### Locating a crystal with a specified effective electron mass among crystals of space group P2/m that contain sulfur

Target: an effective electron mass of 0.57 mₑ, within 0.02 mₑ, among 12 crystals of space group P2/m that contain sulfur. Candidates are calculated sequentially with r2SCAN+D3(BJ) in VASP. The candidates and their band gap, as found in earlier calculations, are as follows.

```
candidate  band gap (eV)
Al4Se3S3           1.030
PtSnSe2S2          0.921
Sb4Se3S3           0.319
HfPtS4             0.981
GeSn3S8            1.394
Bi4Te4SeS          0.565
HfSeS              0.878
ZrPtS4             0.899
PtSnS4             1.207
ZrSn3S8            0.886
BiSbSe2S           0.322
In4Se3S3           0.504
```

Earlier results for crystals of space group P2/m that contain sulfur show that those with a larger band gap mostly have a larger effective electron mass, and this guides the choice of the next candidate.

The calculation for Sb4Se3S3, the first candidate, yields an effective electron mass of 0.19 mₑ.

The result lies below the target. We therefore move to a larger band gap and try Al4Se3S3 (1.030 eV), which gives 0.31 mₑ.

The last result is short of the target, so the search moves to GeSn3S8, which has a larger band gap (1.394 eV). It returns 0.57 mₑ.

With this result inside the tolerance, the crystal sought has been found.